Goal: which of 15 films with (100) faces that contain nickel has a work function of 3.5 eV, within 0.1 eV? Work function calculated one candidate at a time, with r2SCAN in the unnamed code. Each candidate already has a calculated mean nearest-neighbour distance. The values are below.

| candidate | crystal structure | film | mean nearest-neighbour distance (Å) |
|---|---|---|---|
| NiRhAs(100) | P4/nmm | 12.4 Å | 2.3501 |
| NiCu5(100) | C2/m | 18.4 Å | 2.4904 |
| LuNi2Ge2(100) | I4/mmm | 8.1 Å | 2.4167 |
| NiPdSi2(100) | Pmn2_1 | 10.2 Å | 2.2954 |
| Ti2NiPtSi2(100) | Pmn2_1 | 3.7 Å | 2.4012 |
| CaNiGe(100) | P4/nmm | 12.4 Å | 2.5266 |
| MnGaNi2(100) | – | 8 Å, Mn at the surface | 2.4652 |
| NiAg2Sn(100) | – | 9 Å, Ni at the surface | 2.6998 |
| NiPdSiGe(100) | Pmn2_1 | 5.0 Å | 2.3184 |
| KNi2Se2(100) | I4/mmm | 5.8 Å | 2.4763 |
| VNi3(100) | I4/mmm | 7.1 Å | 2.3969 |
| NiSi2(100) | I4/mcm | 8.2 Å | 2.3195 |
| ScMnGa2Ni4(100) | – | 8 Å, Sc at the surface | 2.4691 |
| Ni2SiGe(100) | P2_1 | 13.6 Å | 2.3339 |
| Nb2Ni(100) | I4/mcm | 6.2 Å | 2.5134 |

Among films with (100) faces that contain nickel, earlier results link a larger mean nearest-neighbour distance to a smaller work function in most cases. The choice follows this.

Began with Ti2NiPtSi2(100), which gives 4.4 eV.

Over target, so larger mean nearest-neighbour distance next. Candidate CaNiGe(100), mean nearest-neighbour distance 2.5266 Å. Result: 3.3 eV.

From the last two results, a straight line points to a mean nearest-neighbour distance of about 2.5038 Å. Ran Nb2Ni(100) (2.5134 Å): 3.5 eV.

This is the one. We stop here.